# FeCo (CsCl type): adjusting strain along [111] under uniaxial stress to reach a prescribed volume per atom

At what strain along [111] under uniaxial stress does FeCo (CsCl type) attain a volume per atom of 11.50 Å³, to within 0.01 Å³? Calculations with rSCAN in VASP 6.6.1 are used to answer this. Calculations are available only at the following settings: -2, -1, 0, +1 and +2 %.

At 0 %, the initial calculation yields 11.38 Å³. The result up to this point is too low. Given that stretching a crystal usually gives it more volume, the setting +1 % is examined next. It gives 11.43 Å³. A straight line through the last two results reaches the target at about +2.4 %. The nearest available setting, +2 %, gives 11.49 Å³. With this result inside the tolerance, the search is complete after three runs.